# Search over strain along a shortest lattice vector under uniaxial stress for the mean nearest-neighbour distance of WSeS (single layer)

The aim was a mean nearest-neighbour distance of 2.450 Å for WSeS (single layer), with a tolerance of 0.001 Å, reached by varying the strain along a shortest lattice vector under uniaxial stress. All runs were done in UPET at the PET-OMat-S+D3(BJ) level. Runs were available for 0, +1, +2 and +4 %, and only for these.

The search began at +1 %, which gave 2.448 Å.

A second run was made at +4 %, because the value was too low and one run did not show the direction. This run gave 2.439 Å.

The straight line through the last two points crossed the target at about +0.3 %. At 0 %, the nearest setting, the result was 2.450 Å.

The result lay within the tolerance of the target, so no further runs were made.

Every run mentioned above appears in the table that follows, ordered as it was carried out.

```
strain (%)	mean nearest-neighbour distance (Å)
1	2.448
4	2.439
0	2.450
```